Here we search for the pressure that gives AlAs (zinc blende) a minimum direct gap of 2.031 eV, to within 0.040 eV. The calculations are done with PBE+rVV10L, using VASP. It helps to know from the start that runs are possible only at 0, 2, 4 and 8 GPa and at no setting in between.

To start, we run the calculation at 0 GPa. It gives 1.795 eV. A value that is too low at an extreme setting narrows the search a good deal: only the settings on one side are left. Following this, we move on to 4 GPa. The calculation gives 2.204 eV. The last two runs define a straight line, and that line reaches the target near 2.3 GPa. The closest setting on offer is 2 GPa. It gives 2.008 eV. Because this is within the tolerance, the search is finished after three runs.